Here the task is to find which pressure gives AlB3N4 (Imm2) an effective electron mass of 0.651 mₑ, within 0.010 mₑ, and GLLB-SC calculations in GPAW do the work. The starting point is a set of structures relaxed with r2SCAN+D3(BJ), a different method from the one behind these results. We're limited here, because the only settings available for a run are 0, 1.5, 3 and 4.5 GPa.

First we try 1.5 GPa. That gives 0.773 mₑ. Too high, but one run alone doesn't show the direction, so we try 3 GPa next and get 0.702 mₑ. Following a straight line through the last two results lands us near 4.1 GPa. Running at the closest setting, 4.5 GPa, we get 0.651 mₑ. At 4.5 GPa the result is 0.651 mₑ, close enough to 0.651 mₑ, and the search ends after three runs.